**Data on HfSnO4 (Cmmm): pressure and the resulting band gap**

Runs with GLLB-SC in GPAW 26.7.0 are used to find the pressure at which HfSnO4 (Cmmm) has a band gap of 5.24 eV, to within 0.02 eV. The geometries were taken from an earlier relaxation with PBEsol. Calculations are available only at the following settings: 0, 2.5, 5 and 7.5 GPa.

The first run, at 2.5 GPa, gives 5.01 eV.

Too low so far. To find out which way to move, a second run is made at 5 GPa, and it yields 5.13 eV.

A straight line through the last two runs reaches the target at about 7.3 GPa. The nearest available setting is 7.5 GPa, which gives 5.24 eV.

This is within the tolerance, and the search ends after three runs.

The table below lists every run described above, in the order in which it was carried out.

| pressure (GPa) | band gap (eV) |
|---|---|
| 2.5 | 5.01 |
| 5 | 5.13 |
| 7.5 | 5.24 |